Task: find, among 12 crystals that contain cobalt, a crystal whose Debye temperature is 442.5 K (tolerance 7.0 K). Method: PET-OMat-S, program: UPET 0.3.1, one candidate per run. Previous calculations provide the volume per atom of all candidates. They are collected in the following table.

```
candidate    structure  volume per atom (Å³)
VCo2              Immm                11.354
Al5Co2NiIr2       P2/m                12.609
AlCo2Ni           Pmmm                11.366
In2CoCu        Heusler                16.083
Fe2CoCu           Pmmm                11.430
Al8Fe4Co3Ni      Pm-3m                11.687
MnFeCoNi5         Pmm2                11.133
CoIr2Sn3          Cmmm                19.362
NbCoRuMo          Pmmm                14.532
Co3Cu             Cmmm                11.089
FeCoNi2          P-3m1                10.994
VCoPt2Si4           Pm                14.184
```

The choice is guided by earlier results for crystals that contain cobalt: in these, a larger volume per atom mostly comes with a lower Debye temperature.

1. First candidate: Al8Fe4Co3Ni, with 635.9 K.
2. The last result is too high, so the next candidate has a larger volume per atom: In2CoCu, with 16.083 Å³. It gives 226.1 K.
3. Fitting a straight line to the last two results gives a volume per atom of roughly 13.762 Å³. Of those left, VCoPt2Si4 (14.184 Å³) is nearest, and its value is 370.6 K.
4. A straight line through the last two results puts the target at a volume per atom of about 13.239 Å³. Of the remaining candidates, Al5Co2NiIr2 comes nearest (12.609 Å³). It gives 445.2 K.

This is the crystal that was looked for. The search took four runs.